### Band gap across crystals of space group P3m1: locating a target value

To find a crystal with a band gap of 0.51 eV within 0.09 eV among 10 crystals of space group P3m1, candidates are calculated one after another with LDA in FLEUR. Before these calculations, the geometries were relaxed with PBEsol.

For all candidates, the mean atomic mass is available beforehand:

| candidate | mean atomic mass (u) |
|---|---|
| TiNbMo2N4 | 48.59 |
| ZnSiN2 | 30.37 |
| CaZn2O3 | 36.47 |
| MnCoMo2Ge2 | 75.17 |
| NbVN2 | 42.97 |
| LiInS2 | 46.47 |
| NbMoN2 | 54.22 |
| AlGa5N6 | 38.30 |
| LaScO3 | 46.37 |
| AlIn2AsP2 | 65.58 |

For crystals of space group P3m1, earlier results link a higher mean atomic mass with a smaller band gap in most cases, which indicates where to look next.

The search opens with MnCoMo2Ge2, at 0.00 eV. With the result below the target, the search moves to a lower mean atomic mass and takes AlIn2AsP2 (65.58 u), which gives 0.51 eV. This is the crystal that matches 0.51 eV, found after two runs.